## Young's modulus of crystals that contain boron: search for a target value

Which of 12 crystals that contain boron has a Young's modulus of 77.73 GPa within 7.00 GPa? Candidates are calculated one after the other with SevenNet-0 in SevenNet. Values of volume per atom for each candidate, from earlier calculations, are listed below.

| candidate | structure | volume per atom (Å³) |
|---|---|---|
| Cr2WB3 | Cmcm | 9.2 |
| AlB4As4N | R3m | 13.4 |
| Al3Ga2BAs6 | P31m | 21.8 |
| InBPN | P3m1 | 14.0 |
| AlWB3 | Cm | 10.3 |
| Al2GaBSb3N | Amm2 | 21.6 |
| Ba2ZnB6O12 | R-3 | 12.0 |
| VCrB2 | Cm | 8.7 |
| MoB2 | P6/mmm | 8.9 |
| BSbO4 | P3_121 | 12.2 |
| Hf3CoRu2B3 | Amm2 | 12.7 |
| Fe2CoPdB2 | Cm | 9.9 |

For crystals that contain boron, earlier results indicate that a larger volume per atom mostly goes with a lower Young's modulus. The next candidate is chosen on this basis.

Starting with AlWB3, the result is 211.24 GPa. Above target. Next is Al2GaBSb3N, with a larger volume per atom (21.6 Å³). Result: 44.11 GPa. Below target. Next is InBPN, with a smaller volume per atom (14.0 Å³). Result: 81.41 GPa. The crystal therefore matches the target, and no further candidates are needed.